This section searches 11 films with (010) faces that contain silicon for a work function of 5.05 eV, with a tolerance of 0.06 eV. The work function is calculated for each candidate in turn, with PBEsol in VASP.

Earlier calculations give the mean nearest-neighbour distance of each candidate, as listed below.

| candidate | crystal structure | film | mean nearest-neighbour distance (Å) |
|---|---|---|---|
| HfPdSi(010) | Pnma | 3.9 Å | 2.542 |
| ZrHfSi2(010) | Pmc2_1 | 15.7 Å | 2.560 |
| Ba2Si3Ge(010) | Imm2 | 9.4 Å | 2.661 |
| YTaSi2(010) | Pmc2_1 | 5.3 Å | 2.573 |
| TiNbSi2(010) | – | 8 Å, Nb at the surface | 2.618 |
| Ni2Si(010) | Pnma | 7.4 Å | 2.283 |
| PtSi(010) | Pnma | 9.0 Å | 2.378 |
| Ta2NbW3Si3(010) | – | 9 Å, Nb at the surface | 2.534 |
| Ti2Ni2SiGe(010) | P2_1/m | 3.7 Å | 2.345 |
| NiSi(010) | Pmmn | 11.4 Å | 2.310 |
| CoCuSi2(010) | Pmc2_1 | 5.6 Å | 2.304 |

For films with (010) faces that contain silicon, earlier results suggest that the work function is mostly smaller where the mean nearest-neighbour distance is larger. The choice of candidates follows this trend.

First, CoCuSi2(010) is calculated. Its work function is 4.15 eV. To bring the value up, a crystal with a smaller mean nearest-neighbour distance is chosen: Ni2Si(010), at 2.283 Å. It gives 5.04 eV. Since the value is within the tolerance, this crystal is the answer, and no further crystals need to be checked.